This entry seeks, among 16 crystals of space group P-3m1 that contain tellurium, one with a density of 6.586 g/cm³, within 0.100 g/cm³. The density is calculated for one candidate at a time with r2SCAN in the unnamed plane-wave code.

Each candidate's mean atomic mass, known beforehand, is given in the following table.

| candidate | mean atomic mass (u) |
|---|---|
| Sn3TeS2 | 91 |
| CaCu2Te2 | 84 |
| Cd3TeS2 | 88 |
| Ge3TeS2 | 68 |
| TiPdTe4 | 111 |
| Eu3Te2S | 124 |
| GeSn2Te3 | 115 |
| Pb3Te2S | 151 |
| HfPdTe4 | 133 |
| Pb3TeS2 | 136 |
| CaMg2Te3 | 79 |
| Sn3Te2Se | 115 |
| PdPtTe4 | 135 |
| K3NaTe2O8 | 37 |
| MgCdTe2 | 98 |
| ZrPdTe4 | 118 |

The choice is guided by earlier results for crystals of space group P-3m1 that contain tellurium: those with a higher mean atomic mass mostly have a higher density.

For Cd3TeS2, the first candidate, the calculation gives 6.431 g/cm³. The value is below the target. A candidate with a higher mean atomic mass, Sn3TeS2 at 91 u, gives 5.638 g/cm³. With Sn3TeS2, the result moves the wrong way, which shows that mean atomic mass alone does not decide the outcome. Since the result falls short of the target, TiPdTe4 follows, its mean atomic mass being higher at 111 u. The result is 6.642 g/cm³. This crystal matches the target of 6.586 g/cm³ and is the one that was looked for. The search ends after three runs.